Screening crystals of three elements for a target mean nearest-neighbour distance

Among 13 crystals of three elements, a crystal with a mean nearest-neighbour distance of 2.6226 Å, within 0.0200 Å, was sought. Candidates were calculated one after another with PBE in SIESTA 5.4.2.

For all candidates, the mean atomic mass had already been established. It is listed below.

| candidate | mean atomic mass (u) |
|---|---|
| Al2TeN (R-3m) | 49 |
| GeSn2C (Pmm2) | 81 |
| TiNiSi (half-Heusler) | 45 |
| Mn2ZnO4 (I4_1/amd) | 34 |
| YCoO3 (Pnma) | 39 |
| TiMoN (Cmmm) | 53 |
| CdHgS2 (P4/mmm) | 94 |
| Zr3HfO8 (Pmm2) | 48 |
| NiPdSi (half-Heusler) | 64 |
| AgAuF4 (I4/mcm) | 63 |
| ZnAl2Se4 (I-4) | 62 |
| AlGa3P4 (R3m) | 45 |
| Zr3Cu4Pb2 (P-62m) | 105 |

In selecting candidates, I relied on the trend found earlier for crystals of three elements: those with a higher mean atomic mass mostly showed a larger mean nearest-neighbour distance.

The first candidate was GeSn2C, whose mean nearest-neighbour distance came out as 2.2767 Å. The result was too low. A candidate with a higher mean atomic mass was therefore chosen, Zr3Cu4Pb2 at 105 u, and it gave 2.6155 Å. The search therefore ended with this crystal, which came within the tolerance of the target.